The aim here is to find which of 11 crystals of space group Cm has an effective hole mass of 0.28 mₑ within 0.02 mₑ, calculating the effective hole mass with r2SCAN in VASP for one candidate at a time. Previous calculations supply the band gap for all candidates, listed in the table that follows.

```
candidate	band gap (eV)
AlGa3InAsP4	1.77
Al2In4SbP5	0.52
CaMgMn3O8	1.92
Al6SbAs4P	1.56
Mg3CdSe4	2.55
Al3As2P	1.75
AlGa3SbAs3	0.80
Al4AsP3	1.80
Si5Ge3Sn2	0.30
Al5In2As6P	1.64
AlGa3InSbAs4	0.55
```

Since earlier results for crystals of space group Cm mostly pair a larger band gap with a larger effective hole mass, candidates were chosen with this in mind.

The first calculation, for Al3As2P, gives an effective hole mass of 0.34 mₑ.

To bring the value down, the search moves to a smaller band gap and takes Al5In2As6P (1.64 eV), which gives 0.27 mₑ.

This crystal meets the target within the tolerance and ends the search.